## Search over strain along [100] under uniaxial stress for a target volume per atom of Bi2Sb2Te5S (C2/m)

Using MACE 0.3.16 with MACE-MPA-0+D3(BJ), I looked for the strain along [100] under uniaxial stress at which the volume per atom of Bi2Sb2Te5S (C2/m) came to 31.637 Å³, allowing a deviation of 0.010 Å³. The set of settings open to calculation was -0.8, 0, +0.8 and +1.6 %, and nothing else.

At 0 %, the first result was 31.596 Å³. The result so far was too low, and stretching a crystal usually gives it more volume. That pointed to +0.8 % as the next setting, which gave 31.663 Å³. The target of 31.637 Å³ could not be reached with the available settings. It sat between the results for the adjacent settings 0 % and +0.8 %, neither of which was within the tolerance. +0.8 % was the closer one, at 31.663 Å³, and linear interpolation suggested about +0.49 %.